# The maximum instantaneous d-shell moment of crystals that contain titanium: a targeted search

Aim of this experiment: find, among 11 crystals that contain titanium, one with a maximum instantaneous d-shell moment of 1.738 μB (tolerance 0.040 μB). Method: PBEsol+DMFT in w2dynamics 1.1.5 on the bands of Quantum ESPRESSO 7.5, one candidate after the other. The calculations used structures that had first been relaxed with r2SCAN. The calculations assume a paramagnet at 600 K. We begin from values obtained in earlier calculations. The maximum lasting d-shell moment of each candidate is shown below.

```
candidate           max. lasting moment of a d shell (μB)
TiZn2SnO6 (R3)                                        0.0
BaTiO3 (P2_1/m)                                       0.0
TiVO4 (Pnc2)                                          0.9
HfTiS2 (Imm2)                                         0.1
Ti6AlSnC2 (Fm-3m)                                     0.2
ZrHf2TiN2 (Amm2)                                      0.1
ZrTiV2O8 (P1)                                         1.0
TiFeO3 (R-3)                                          3.8
HfTi2NbN4 (P4/mmm)                                    0.1
TiV3Mo8 (P-4m2)                                       0.9
ZrTiSi (P-62m)                                        0.1
```

The choice is guided by earlier results for crystals that contain titanium. In those, crystals with a larger maximum lasting d-shell moment mostly show a larger maximum instantaneous d-shell moment.

We start with TiZn2SnO6 and obtain a maximum instantaneous d-shell moment of 1.160 μB. Since we are below the target, we move to a larger maximum lasting d-shell moment. TiVO4, at 0.9 μB, gives 1.535 μB. Joining the two latest results by a straight line, we expect the target near a maximum lasting d-shell moment of 1.4 μB. We take ZrTiV2O8, whose maximum lasting d-shell moment of 1.0 μB is nearest, and obtain 1.555 μB. Too low. The next candidate should have a larger maximum lasting d-shell moment, so we take TiFeO3, whose maximum lasting d-shell moment is 3.8 μB. Result: 3.842 μB. The search ends here without a match. The results so far and the rule that guided the search indicate that the wanted crystal should have a maximum lasting d-shell moment between 1.0 μB and 3.8 μB, but none of the untried candidates falls in that range. The closest result came from ZrTiV2O8, with 1.555 μB. In all, four runs were made.